# Biaxial strain in the (0001) plane as a route to a target density in PtSe2 (CdI2 type)

Which biaxial strain in the (0001) plane gives PtSe2 (CdI2 type) a density of 10.287 g/cm³, within 0.006 g/cm³, is determined here by calculations with LDA in Quantum ESPRESSO 7.5. Runs could be performed at -2.25, -1.5, -0.75 and 0 % and at no other settings.

The search begins at 0 %, which gives 10.197 g/cm³. Here the value was too low, and stretching a crystal usually lowers its density. The next setting chosen on that basis was -1.5 %, giving 10.287 g/cm³. The result falls within the tolerance, which concluded the search.